**Finding the biaxial strain in the (0001) plane that gives ScInN2 (P3m1) a target elastic constant C33**

The goal is an elastic constant C33 of 183 GPa, within 3 GPa, for ScInN2 (P3m1), and the setting we vary is the biaxial strain in the (0001) plane. All runs use PBEsol in Quantum ESPRESSO. The settings open to us are -3, -2, -1 and 0 %, and no runs are possible in between.

A first run at 0 % comes out at 159 GPa. The first run used the setting at the very end of the range, and its result came out too low. That leaves only the settings on one side of it, so the next run used -2 %, which gave 204 GPa.

A linear estimate based on the last two runs suggests about -1.1 %, so the next run is at -1 %, which comes out at 182 GPa. With that, the result sits within the tolerance of the target, and the search closes after three runs.